# Finding the biaxial strain in the (0001) plane at which WMoTe3S (P3m1) has the desired volume per atom

Calculations with rev-vdW-DF2, run in VASP, are used to find the biaxial strain in the (0001) plane that gives WMoTe3S (P3m1) a volume per atom of 24.07 Å³ within 0.08 Å³. Runs may be made at -2.4, -1.2, 0, +1.2 and +2.4 %. No other settings are possible.

Starting at 0 %, the result is 23.27 Å³. It is known that stretching a crystal usually gives it more volume. With the current value too low, this points to +1.2 % as the next setting, which gives 23.69 Å³. A linear estimate through the two latest runs gives about +2.3 %. The run at the nearest setting, +2.4 %, yields 24.07 Å³. This agrees with the target of 24.07 Å³ within the tolerance. The search stops.